**The formation energy of crystals of three elements and the search for a target value**

Sought: a crystal among 14 crystals of three elements with a formation energy of −2.2856 eV/atom, to within 0.0900 eV/atom. Calculations use PBE in VASP 6.6.1, one candidate after another.

Earlier calculations give the mean nearest-neighbour distance of each candidate, as listed below.

```
candidate  structure  mean nearest-neighbour distance (Å)
PdPtTe2          R3m                                 2.63
GaTl6Sb        P-6m2                                 3.33
ZnCd3S4         P3m1                                 2.49
GaB3P4         P-43m                                 2.06
ZnHgS2            Cm                                 2.42
Ta2Sn2O7       Fd-3m                                 2.09
CdTiO3           R3c                                 1.95
Ga5BiSb4         R3m                                 2.70
Hf2Ti3O10       R-3m                                 2.08
CaMnPb2       I4/mmm                                 3.09
Ag4AuBi           C2                                 2.95
PdIrSi2       Pmn2_1                                 2.41
TiNbMo2      Heusler                                 2.77
InAu3O2         R-3m                                 2.13
```

Within crystals of three elements, mean nearest-neighbour distance and formation energy mostly rise together in earlier results, with a larger mean nearest-neighbour distance giving a higher formation energy. This guides which candidate comes next. The first candidate is CaMnPb2, and its formation energy comes out as −0.0336 eV/atom. That lies above the target. Choosing a smaller mean nearest-neighbour distance leads to InAu3O2, at 2.13 Å, which gives −0.1844 eV/atom. Since the value is too high, CdTiO3 follows, with its smaller mean nearest-neighbour distance of 1.95 Å. The result is −2.2327 eV/atom. CdTiO3 meets the target with −2.2327 eV/atom, after three runs.